We look for a crystal with a band gap of 1.56 eV, give or take 0.10 eV, among 10 crystals of space group I-4. The band gap is computed for one candidate after another, with HSE06@PBE in GPAW. For the structures, we relied on a prior relaxation with PBEsol. The following table gives the known mean atomic mass of each candidate.

```
candidate	mean atomic mass (u)
MgGa2GeN4	36.55
InCdSbS4	68.18
MgAl2GeN4	25.87
Ga4InAs5	76.83
BaW2PbO8	70.02
Ga5Sb4P	86.66
GaInCdSe4	87.55
GaInCdTe4	115.34
MgIn2GeN4	47.83
AlGaAg2S4	55.09
```

Past results for crystals of space group I-4 point the way: a higher mean atomic mass has mostly come with a smaller band gap, and the choice follows from that. First up is BaW2PbO8, with a band gap of 5.01 eV. Being too high, this points towards a higher mean atomic mass. The candidate GaInCdTe4, with a mean atomic mass of 115.34 u, gives 1.62 eV. That matches the target of 1.56 eV, and the search ends after two runs.